The share of Pb replaced by Sn is adjusted until the lattice parameter b of MgPb4Te2Se3 (Cm) lies within 0.006 Å of 6.246 Å. Each run uses SevenNet-0 as implemented in SevenNet. Runs could be carried out at 0, 25, 50, 75 and 100 % and at no other setting.

The first run, at 25 %, gives 6.275 Å.

Since the value is too high and one run gives no direction, the next run is at 0 %. It yields 6.309 Å.

Following a straight line through the two latest results, the target should lie near 46 %. The run is made at 50 % and yields 6.244 Å.

The result meets the target of 6.246 Å within the tolerance. No further run is needed, and the search ends after three runs.